The surface energy of films that contain gallium: selecting a candidate with a desired value

The search covers 10 films that contain gallium, of which one with a surface energy of 1.57 J/m², to within 0.04 J/m², is required. Each candidate is calculated individually with PBEsol in VASP.

The mean nearest-neighbour distance of each candidate is known from earlier calculations and is listed below.

```
candidate	crystal structure	film	mean nearest-neighbour distance (Å)
Ti2GaSeS2(100)	C2	3.5 Å	2.44
AlGa4Sb5(100)	Imm2	6.5 Å	2.65
Ga4C3(11-20)	R-3m	5.1 Å	1.96
Ga2AsP(001)	C2/m	20.0 Å	2.37
MgGaN(100)	P4/nmm	4.8 Å	1.91
Ga2InAs2P(11-20)	P3m1	6.1 Å	2.43
Al4GaSb5(11-20)	R3m	4.4 Å	2.62
GaIn2As2P(010)	Cm	4.2 Å	2.42
GaNi2Bi(010)	Pmc2_1	18.0 Å	2.43
Ga3AlN4(11-20)	P3m1	6.3 Å	1.86
```

The choice is guided by a trend in earlier results for films that contain gallium: those with a larger mean nearest-neighbour distance mostly show a lower surface energy. The first candidate is Ga3AlN4(11-20), for which the surface energy comes out as 1.98 J/m². This result is too high, so a crystal with a larger mean nearest-neighbour distance is taken next: Ga4C3(11-20), with a mean nearest-neighbour distance of 1.96 Å. It gives 1.58 J/m². This identifies the crystal sought, and the search concludes after two runs.